Aim: find the strain along [100] under uniaxial stress at which HfS3 (P2_1/m) has a transverse strain of 0.37 %, within 0.05 %. Method: rev-vdW-DF2, run in VASP. The available settings are -3, -1.5, +1.5 and +3 %, and no others.

A first run is made at +1.5 %. It gives -0.22 %. -3 % is tried next because the value so far is too low and a crystal that is stretched in one direction usually shrinks across it. The result is 0.45 %. The target lies between the results at -3 % and +1.5 %, so the next run is at -1.5 %. It gives 0.22 %. Closest result: -3 %, at 0.45 %. It is still outside the tolerance. The target of 0.37 % falls between the results for the neighbouring settings -3 % and -1.5 %, and a straight line between them reaches it at about -2.5 %. No setting fits.